Out of 12 crystals that contain nitrogen, we look for a crystal whose Fermi velocity comes to 6.950 ×10⁵ m/s, allowing 0.200 ×10⁵ m/s. Its Fermi velocity is computed candidate by candidate with PBEsol in SIESTA. Before these calculations, the crystal structures had been relaxed with a different method, namely LDA. The following table gives the known mean atomic mass of each candidate.

```
candidate        mean atomic mass (u)
TaNbN2 (P-6m2)                  75.47
Ti2CN (R-3m)                    30.44
TiTaCN (R3m)                    63.71
MoN (NiAs type)                 54.98
TiTaN2 (P-6m2)                  64.21
HfTiN2 (P4/mmm)                 63.59
HfMoN2 (P-6m2)                  75.61
ZrTaN2 (P-6m2)                  75.05
TaMoN2 (P-6m2)                  76.23
HfWN2 (P-6m2)                   97.59
HfTaN2 (P-6m2)                  96.86
HfMoN2 (P-3m1)                  75.61
```

For crystals that contain nitrogen, earlier results suggest that the mean atomic mass and the Fermi velocity tend to move in opposite directions: a higher mean atomic mass mostly comes with a lower Fermi velocity. This guides the choice of candidates.

For the first candidate, TaNbN2, the Fermi velocity is found to be 4.712 ×10⁵ m/s. That result is too low, so a crystal with a lower mean atomic mass comes next: MoN, whose mean atomic mass is 54.98 u. It gives 7.083 ×10⁵ m/s. With that, the search is over, since this crystal matches the target within the tolerance after two runs.